Question: what pressure gives Mn6NiIrN2 (P4/mmm) a density of 10.62 g/cm³, within 0.01 g/cm³? Runs at several settings with LDA in GPAW answer it. The calculations are limited to 0, 2.5, 5 and 10 GPa, and no other settings are possible.

Run 1 is at 0 GPa. It gives 10.33 g/cm³. Current value: too low. Because pressure raises the density, the search moves toward 5 GPa. Result: 10.48 g/cm³. A straight line through the last two runs reaches the target at about 9.7 GPa. The nearest available setting is 10 GPa, which gives 10.62 g/cm³. That is close enough to the target 10.62 g/cm³, and the search ends after three runs.